Among 14 crystals that contain tin, the search looks for an elastic constant C11 of 134 GPa, within 9 GPa. Each candidate receives its own calculation with MACE-MPA-0 in MACE. The table below lists the mean nearest-neighbour distance for each candidate, taken from earlier calculations.

| candidate | mean nearest-neighbour distance (Å) |
|---|---|
| NiSnSb (half-Heusler) | 2.77 |
| ZrSnO3 (cubic perovskite) | 2.27 |
| CoNi3Cu2Sn6 (P-3m1) | 2.58 |
| NbSnC2 (P-4m2) | 2.15 |
| Sn4Te3S5 (R3m) | 2.70 |
| SiSn2Pb7 (R3m) | 2.87 |
| Mn2AlGaSn2 (P4mm) | 2.64 |
| InAuPtSn (F-43m) | 2.98 |
| Pd4GeSn (P-6m2) | 2.66 |
| Co2Cu3AgSn2 (R3m) | 2.60 |
| Mn3Ga2Co6Sn (P-3m1) | 2.47 |
| SrCdSn2O6 (R3) | 2.14 |
| HgSnSe2 (R-3m) | 2.96 |
| MgAu4Sn (F-43m) | 2.96 |

In earlier results for crystals that contain tin, the elastic constant C11 is mostly lower when the mean nearest-neighbour distance is larger. The candidates are chosen with this in mind.

A calculation for Mn3Ga2Co6Sn, the first candidate, gives an elastic constant C11 of 316 GPa. That is too high, so the next candidate has a larger mean nearest-neighbour distance: InAuPtSn, with a mean nearest-neighbour distance of 2.98 Å. It gives 98 GPa. A straight line through the last two results puts the target at a mean nearest-neighbour distance of about 2.90 Å. Among the remaining candidates, SiSn2Pb7 comes nearest (2.87 Å) and gives 41 GPa. The result for SiSn2Pb7 moves away from the target, against the rule of thumb, so the mean nearest-neighbour distance does not settle the matter alone. Since the value lies below the target, the search picks CoNi3Cu2Sn6, whose mean nearest-neighbour distance of 2.58 Å is smaller. It gives 136 GPa. With this match, the search concludes after four runs.